Candidates come from a set of 12 crystals that contain fluorine, and PBEsol calculations in VASP 6.6.1 give the band gap of each in turn until one reaches 6.205 eV, within 0.200 eV.

Earlier calculations provide the following values of the formation energy for the candidates.

| candidate | structure | formation energy (eV/atom) |
|---|---|---|
| Mg3HgF8 | C2/m | −2.9928 |
| Mg3CdH2F6 | C2/m | −2.4432 |
| MgF2 | fluorite | −3.4327 |
| Na2MgF4 | I4/mmm | −3.0566 |
| Rb2YTe2F | Cmmm | −1.5824 |
| SrHF | half-Heusler | −2.2525 |
| La2CF | R-3m | −1.5012 |
| K2BiSbF12 | Cmmm | −2.3983 |
| LiMgAlF6 | P312 | −3.4528 |
| Zn3Br4F2 | I4/mmm | −1.2518 |
| K2MgF4 | I4/mmm | −3.1565 |
| Zn2SnF6 | P-62m | −2.1913 |

The choice follows a trend in earlier results for crystals that contain fluorine: where the formation energy is higher, the band gap is mostly smaller.

A calculation on SrHF opens the search and returns 4.390 eV.

This is too low, so the next candidate has a lower formation energy: Mg3HgF8, at −2.9928 eV/atom. It gives 3.264 eV.

The value for Mg3HgF8 departs from the target instead of approaching it, so the formation energy alone does not guide the search reliably. Further candidates follow. To bring the result up toward the target, we choose a lower formation energy: LiMgAlF6 with −3.4528 eV/atom, giving 7.663 eV.

A straight line through the last two results puts the target at a formation energy of about −3.3003 eV/atom. Of the remaining candidates, MgF2 comes nearest (−3.4327 eV/atom) and gives 6.274 eV.

With this result, the crystal matches the target, and the search finishes.